Among 9 crystals of space group F-43m, the aim was to find one whose mean nearest-neighbour distance is 2.2351 Å, give or take 0.0200 Å. Each candidate was calculated in turn with r2SCAN+D3(BJ)-ATM, using the unnamed plane-wave code.

Here are the candidates with their mean atomic mass, which we already know:

```
candidate   mean atomic mass (u)
Ga8SbP7                       56
BaSrZrHfO6                    59
HfSiO4                        45
ZrSiO4                        31
BaNaTiBiO6                    51
Zn4SiSnO8                     38
TiSiO4                        23
HfSnO4                        60
Ag8S3O                        81
```

I chose candidates with one trend in mind: in earlier results for crystals of space group F-43m, those with a higher mean atomic mass tend to have a larger mean nearest-neighbour distance. HfSiO4 was calculated first and gave a mean nearest-neighbour distance of 1.6694 Å. The value falls short, which calls for a higher mean atomic mass. Ag8S3O, with 81 u, gave 2.2167 Å. This crystal fits the target, so no further candidates needed checking.